# The volume per atom of K (bcc) as a function of isotropic strain

The search concerns K (bcc) and asks which isotropic strain brings its volume per atom to 79.7 Å³, within 0.4 Å³. The answer is obtained from PBE calculations in the unnamed plane-wave code. Calculations are available only at -3, -2.5, -2, -1.5, -1, -0.5, 0, +0.5, +1, +1.5, +2, +2.5 and +3 %.

The search begins at 0 %, where the result is 73.9 Å³. The value obtained so far is too low. Since a stretched lattice has more volume per atom, the next setting is +1.5 %, which gives 77.3 Å³. On a linear estimate from the last two points, the target would be met at about +2.56 %. A run at +2.5 %, the nearest setting available, gives 79.6 Å³. The target of 79.7 Å³ is thus reached at +2.5 %, where the calculation gives 79.6 Å³.